The question addressed was which of 14 crystals of space group I-42m attains a lattice parameter a of 5.5101 Å, within 0.0400 Å. The lattice parameter a was calculated successively for single candidates, using r2SCAN+D3(BJ) with the unnamed plane-wave code. For all candidates, the mean atomic mass was known beforehand. The values are given below.

| candidate | mean atomic mass (u) |
|---|---|
| Ca2AlAgS4 | 42.9 |
| SrCaTi2O6 | 31.9 |
| Zn2GaCuS4 | 49.0 |
| Mg2AlAgS4 | 39.0 |
| Ag2HgGeSe4 | 100.6 |
| Si3GeS8 | 34.4 |
| Zn2AlAgS4 | 49.2 |
| SiGe3S8 | 41.9 |
| Ga4GeSb2Te | 90.3 |
| Cu2ZnSnSe4 | 78.4 |
| Sc2CuAgS4 | 48.7 |
| KLaHf2O6 | 63.1 |
| Zn2AlCuS4 | 43.7 |
| Zn2AlAgSe4 | 72.7 |

In earlier results for crystals of space group I-42m, candidates with a higher mean atomic mass mostly showed a larger lattice parameter a as well. The search is directed accordingly. The first candidate was Zn2AlCuS4, for which a lattice parameter a of 5.3138 Å was obtained. The value falls short of the target. Accordingly, Zn2AlAgS4, whose mean atomic mass is higher at 49.2 u, was calculated next and yielded 5.5094 Å. This crystal is therefore the one that was sought, and the search is ended.